The volume per atom of TaNb4CrN6 (P3m1) was calculated with VASP at the r2SCAN level for several values of the strain along [11-20] under uniaxial stress, until a value of 10.49 Å³ was reached within 0.01 Å³. Only the settings -0.8, 0, +0.8 and +1.6 % could be sampled in the calculations.

At 0 %, a value of 10.45 Å³ was obtained. The value obtained so far was too low. Since stretching a crystal usually gives it more volume, the search moved to +1.6 %, which gave 10.54 Å³. A linear estimate from the previous two runs suggests +0.71 %. Accordingly, +0.8 % was chosen as the nearest available setting, yielding 10.49 Å³. The deviation from the target of 10.49 Å³ is smaller than the tolerance, and the search was stopped at this point.